Screening crystals of three elements by minimum direct gap

Target: a minimum direct gap of 1.67 eV, within 0.05 eV. Candidates: 11 crystals of three elements. Method: LDA in SIESTA 5.4.2, one candidate per run. Earlier calculations give the mean nearest-neighbour distance of each candidate:

```
candidate     structure  mean nearest-neighbour distance (Å)
MgIn2Se4          I-42d                               2.6108
CdPbSe2             R3m                               2.6997
MgSiAs2          Pna2_1                               2.4006
InSbS3              R3m                               2.6346
LiTeH            Pmc2_1                               2.0542
LiScS2            P-6m2                               2.4790
Ba4Sb2O          I4/mmm                               2.9520
Al2SbAs           P-4m2                               2.5230
VFeSb      half-Heusler                               2.4667
InAlN2             R-3m                               2.1295
NaTaN2             R-3m                               2.1806
```

The choice draws on earlier results for crystals of three elements: there, a larger mean nearest-neighbour distance usually comes with a smaller minimum direct gap.

The search starts with CdPbSe2, which gives 1.58 eV. Below the target. Next is InSbS3, whose mean nearest-neighbour distance is smaller at 2.6346 Å, giving 0.67 eV. The result for InSbS3 moved away from the target, against the rule of thumb, so the mean nearest-neighbour distance is not all that counts. The search goes on. Since the result lies below the target, NaTaN2 comes next, with a smaller mean nearest-neighbour distance of 2.1806 Å. Its value is 1.85 eV. A larger mean nearest-neighbour distance should lower the result, so VFeSb (2.4667 Å) follows and gives 0.91 eV. The value falls short of the target, which points to a smaller mean nearest-neighbour distance. MgSiAs2, with 2.4006 Å, gives 1.70 eV. The search ends here. This crystal meets the target of 1.67 eV.